For HfV3O8 (Pmmm), we seek the share of V replaced by Nb that yields a mean nearest-neighbour distance of 2.01 Å to within 0.01 Å, by means of PBEsol calculations in VASP. No settings other than 0, 33.3, 66.7 and 100 % were included in the calculations.

A first run is performed at 100 % and gives 2.03 Å. The starting setting lay at the end of the available range and produced a value that was too high. Only settings on one side are thus admissible, and 66.7 %, tested next, gives 2.01 Å. As this matches 2.01 Å within the tolerance, the procedure is complete after two runs.